# Locating a given bulk modulus among crystals that contain gallium

The question considered is which of 11 crystals that contain gallium reaches a bulk modulus of 205.26 GPa, with a tolerance of 6.00 GPa. The bulk modulus is computed candidate by candidate, with PET-MAD-S 1.6 in UPET 0.3.1. Each candidate's mean nearest-neighbour distance has already been calculated. The values are given in the table below.

```
candidate            mean nearest-neighbour distance (Å)
YGaIn4N6 (Cm)                                     2.0763
Al3GaSb2AsP (Pm)                                  2.4765
Al2GaAsN2 (I-4m2)                                 2.0243
Al2Ga2SbP3 (Amm2)                                 2.4067
Al2GaIn2P5 (R3m)                                  2.3995
AlGa4BN6 (P3m1)                                   1.8322
Al4Ga2In2As5N3 (Pm)                               2.1350
YSc2GaN4 (R3m)                                    2.2415
AlGa7Sb3As5 (Pm)                                  2.4915
GaAgO2 (R-3m)                                     2.0212
YSc2Ga2N5 (R-3m)                                  2.2128
```

In earlier results for crystals that contain gallium, the bulk modulus was mostly lower when the mean nearest-neighbour distance was larger. This tendency is used to select among the candidates. Calculated first, Al2Ga2SbP3 has a bulk modulus of 69.02 GPa. This result is too low. A crystal with a smaller mean nearest-neighbour distance is therefore next. This is GaAgO2, with a mean nearest-neighbour distance of 2.0212 Å. It gives 150.26 GPa. Since the result is below target, AlGa4BN6 is chosen for its smaller mean nearest-neighbour distance of 1.8322 Å. It gives 206.84 GPa. The search therefore ends with this crystal, having required three runs in total.